We searched for the pressure that gave VMo4Si10 (I4/mmm) a density of 6.10 g/cm³, within 0.01 g/cm³. The calculations used PBEsol in VASP. The available settings were 0, 2.5, 5 and 7.5 GPa. No others could be used.

At 5 GPa, the first run gave 6.17 g/cm³.

The current value was too high. The next step followed from the fact that pressure raises the density. We chose 2.5 GPa. It gave 6.10 g/cm³. The result was close enough to the target of 6.10 g/cm³. The search ended after two runs.